A crystal with a given minimum optical phonon frequency among crystals of space group Amm2

Which of 13 crystals of space group Amm2 has a minimum optical phonon frequency of 97.98 cm⁻¹, within 5.00 cm⁻¹? The minimum optical phonon frequency is calculated with PET-OMat-S in UPET 0.3.1, one candidate at a time.

Previous calculations supply the bulk modulus for all candidates. They are collected in the following table.

```
candidate   bulk modulus (GPa)
Mn3Ru3Ge2               148.70
PtIrRuMo3               257.71
FeCoB2                  280.84
Fe3Pt2Re3               167.06
Fe2Co2NiPt              167.17
Hf2MnAl2Mo              137.54
PdPt5SiGe2              178.42
Ni5IrWMo                245.15
Co5RhW2                 256.31
Al2In2BiP3               55.72
FeCuBC                  160.38
HfNb3CN3                259.85
Al4SbAs3                 61.28
```

Among crystals of space group Amm2, a higher bulk modulus mostly goes with a higher minimum optical phonon frequency, as earlier results show. The search uses this to pick candidates.

Starting with Al2In2BiP3, the minimum optical phonon frequency comes out as 37.11 cm⁻¹.

The result is too low. With a higher bulk modulus of 137.54 GPa, Hf2MnAl2Mo is next and gives 73.07 cm⁻¹.

The linear estimate from the last two results places the target near a bulk modulus of 194.22 GPa. The closest candidate left is PdPt5SiGe2 (178.42 GPa), which yields 43.59 cm⁻¹.

The rule of thumb fails for PdPt5SiGe2, whose result moved away from the target. The bulk modulus is therefore not the only thing that counts. As the value falls short of the target, the next candidate is chosen with a higher bulk modulus. This is Co5RhW2 (256.31 GPa), which yields 101.74 cm⁻¹.

The match is within the tolerance, so the search over crystals is complete.